KAuSeO6 (P312): minimum optical phonon frequency against pressure

At what pressure does the minimum optical phonon frequency of KAuSeO6 (P312) reach 108.5 cm⁻¹, within 7.0 cm⁻¹? To be settled by PBE calculations in VASP 6.6.1. Possible settings for the runs: 0, 4, 8 and 12 GPa only.

Starting at 8 GPa gives 157.5 cm⁻¹. Since the value is too high and one run cannot show the trend, a run at 0 GPa follows. It gives 96.4 cm⁻¹.

The results at 0 GPa and 8 GPa fall either side of the target. A run at 4 GPa, between them, comes out at 130.5 cm⁻¹. Between 0 GPa and 4 GPa there is no further setting, and the target of 108.5 cm⁻¹ sits between them. Neither result is within tolerance. Nearest: 0 GPa, giving 96.4 cm⁻¹. Interpolating linearly gives about 1.4 GPa.